Which of the 11 crystals of space group C2/m that contain nitrogen has a density of states near the Fermi level of 0.34 states/eV per atom, to within 0.01 states/eV per atom? The density of states near the Fermi level is calculated for one candidate at a time with PBE in CP2K. The crystal structures were relaxed beforehand with PBEsol. For all candidates, the mean atomic mass is available in advance:

```
candidate	mean atomic mass (u)
TaMo3N4	66
NbMo3N4	55
Zr5C2N3	52
Ta2Nb2CN3	75
HfTi3N4	47
ZrTi3N4	36
ZrHfN2	74
HfTi4N5	44
TiMo3N4	49
Hf2Nb3C2N3	70
TiTa2Nb2N5	67
```

The search draws on a trend seen in earlier results for crystals of space group C2/m that contain nitrogen, where a higher mean atomic mass mostly comes with a lower density of states near the Fermi level. The first candidate is Ta2Nb2CN3, with a calculated density of states near the Fermi level of 0.30 states/eV per atom. Too low. The next choice is TiTa2Nb2N5, whose mean atomic mass of 67 u is lower, and it yields 0.35 states/eV per atom. That matches the target within the tolerance, and the search stops.